We searched 11 crystals that contain niobium for a crystal whose formation energy equals −0.773 eV/atom to within 0.020 eV/atom, calculating one candidate at a time with PBE+D3(BJ) in VASP.

For each candidate, the mean nearest-neighbour distance was already available from earlier calculations and is listed here.

| candidate | structure | mean nearest-neighbour distance (Å) |
|---|---|---|
| NbSbAs2I2 | P-6m2 | 2.884 |
| NbW3Se3S5 | Cm | 2.445 |
| Nb4Se5S3 | P3m1 | 2.528 |
| NbW3S8 | P-6m2 | 2.421 |
| Nb2Mo2Se5S3 | P3m1 | 2.498 |
| TaNbW2Se4S4 | Pm | 2.465 |
| TaNbMo2S8 | Imm2 | 2.430 |
| ScNbSe2S2 | C2/m | 2.519 |
| Nb3WSe8 | Imm2 | 2.570 |
| NbW3Se7S | P3m1 | 2.529 |
| NbWSe3S | Cm | 2.491 |

Among crystals that contain niobium, earlier results showed that the formation energy was mostly higher where the mean nearest-neighbour distance was larger, and candidates were chosen accordingly.

Starting with NbW3S8, we obtained −0.991 eV/atom. The next candidate, Nb4Se5S3, was chosen for its larger mean nearest-neighbour distance of 2.528 Å, because the previous value was too low. It gave −0.975 eV/atom. The value was below the target. A crystal with a larger mean nearest-neighbour distance, Nb3WSe8 at 2.570 Å, was calculated next and yielded −0.769 eV/atom. This crystal was therefore the one sought, and the search ended.